Calculations with rev-vdW-DF2 in VASP were run on 8 crystals of space group R3m, one at a time, to find one whose Young's modulus reached 37.38 GPa within 3.00 GPa.

The mean nearest-neighbour distance of each candidate was already known from earlier calculations:

```
candidate,mean nearest-neighbour distance (Å)
InSe,2.67
WS2,2.42
ZnSnSeS,2.50
WSe2,2.55
InPO3,1.69
GaTe,2.57
WO2,2.05
WTe2,2.74
```

Among crystals of space group R3m, a larger mean nearest-neighbour distance had mostly gone with a lower Young's modulus in earlier results. The search was steered by this.

Run 1 was on WS2. The Young's modulus came to 102.46 GPa. The last result was above the target. Next was InSe, chosen for its larger mean nearest-neighbour distance of 2.67 Å, and it gave 36.13 GPa. The value fell within the tolerance, so the search ended with this crystal.